## The biaxial strain in the (001) plane required for a chosen volume per atom in NiAu2O4 (I4_1/a)

Our task is to locate the biaxial strain in the (001) plane that brings the volume per atom of NiAu2O4 (I4_1/a) to 12.32 Å³, within 0.01 Å³, by means of PBE calculations in VASP 6.6.1. The search is restricted to the settings at which runs can be performed, namely -1, -0.5, 0, +0.5 and +1 %.

The first run, at +1 %, gives 12.38 Å³. As the value found so far is too high and stretching a crystal usually gives it more volume, the search continues with +0.5 %. The result at this setting is 12.32 Å³. This lies within the tolerance of the target, and the search ends here after two runs.